Calculations with PBEsol in FLEUR MaX-R8.1, one candidate at a time, are used to find which of 13 crystals of space group Pmmm has a maximum atomic spin moment of 2.372 μB, allowing 0.050 μB. Earlier calculations already provide the density of states near the Fermi level of each candidate, listed in the table below.

```
candidate,DOS within 0.2 eV of the Fermi level (states/eV per atom)
Mn2Zn4FePt,0.6
Ni3Au,1.5
Fe2Ni3Ru3,1.1
FeCoPd2,1.0
CoNiPd2,1.2
Fe2NiPt,0.6
Fe2Co3Ni3,0.8
CoNiCuPt,1.4
Mn3In2Re3C2,0.8
MnCoNi5Pt,1.3
Fe2Ni3Pt3,0.8
FeCoPt2,1.0
FeCoNi2,0.8
```

Past results for crystals of space group Pmmm suggest that a higher density of states near the Fermi level mostly comes with a smaller maximum atomic spin moment. The search leans on that tendency when picking candidates.

The calculation begins with Fe2NiPt and returns 2.708 μB. Being too high, the result points towards a higher density of states near the Fermi level, so Fe2Co3Ni3 is tried next. Its density of states near the Fermi level is 0.8 states/eV per atom, and it yields 2.675 μB. Since the value is above the target, the search moves to a crystal with a higher density of states near the Fermi level, namely FeCoPd2 (1.0 states/eV per atom), which gives 2.963 μB. With FeCoPd2, the value went the wrong way, which shows that the density of states near the Fermi level is not the only thing that matters. Even so, the search carries on. Being too high, the result points towards a higher density of states near the Fermi level, so CoNiPd2 is tried next. Its density of states near the Fermi level is 1.2 states/eV per atom, and it yields 1.978 μB. Joining the last two results with a straight line points to a density of states near the Fermi level of about 1.1 states/eV per atom. Among those still untried, Fe2Ni3Ru3 (1.1 states/eV per atom) is nearest, and its result is 2.367 μB. That is within the tolerance, so this crystal is the one the search was looking for, found after five runs.